# A search of crystals that contain palladium for a specified maximum atomic spin moment

We sought, among 9 crystals that contain palladium, a crystal with a maximum atomic spin moment of 1.856 μB to within 0.100 μB. Candidates were calculated one after another with PBE using SIESTA 5.4.2. Values of the density of states near the Fermi level from earlier calculations are collected for all candidates in the following table.

\begin{tabular}{lr}
\hline
candidate & DOS within 0.2 eV of the Fermi level (states/eV per atom) \\
\hline
Co3Ni2Pd2 (I4mm) & 1.30 \\
Ni2PdPt (Pmm2) & 1.76 \\
NiPd (P-3m1) & 1.98 \\
FePd3 (C2/m) & 0.91 \\
Co2PdPt (Pmmm) & 1.24 \\
FePd2Pt (Pmmm) & 0.92 \\
FeNiPdPt (P2/m) & 1.12 \\
MnCo2Pd (P4mm) & 0.68 \\
MnFeNi5Pd (P4/mmm) & 0.69 \\
\hline
\end{tabular}

Earlier results establish a tendency within crystals that contain palladium: those with a higher density of states near the Fermi level mostly have a smaller maximum atomic spin moment. The candidates were chosen with this in mind. The search started with MnCo2Pd, whose maximum atomic spin moment comes out as 3.621 μB. With the value above the target, the search moved to Co3Ni2Pd2, a crystal with a higher density of states near the Fermi level (1.30 states/eV per atom), which gives 1.849 μB. This crystal thus satisfies the target of 1.856 μB within the tolerance and is the one sought.